## Setting the volume per atom of LiFePd2O4 (C2/m): a search over biaxial strain in the (010) plane

Search over biaxial strain in the (010) plane for LiFePd2O4 (C2/m). Goal: volume per atom 11.425 Å³ ± 0.020 Å³. Each run uses PET-OMat-S in UPET. The available settings are limited to 0, +1, +2 and +3 %.

First run, at 0 %: 11.282 Å³. The last result was too low. Given that stretching a crystal usually gives it more volume, +2 % is chosen next. It yields 11.555 Å³.

By a linear estimate the target lies at about +1.0 %. The next run is at the nearest available setting, +1 %: 11.413 Å³. This meets the target of 11.425 Å³ within tolerance, so no further runs are needed.

Runs, in order of execution:

\begin{tabular}{lr}
\hline
strain (\%) & volume per atom (Å³) \\
\hline
0 & 11.282 \\
2 & 11.555 \\
1 & 11.413 \\
\hline
\end{tabular}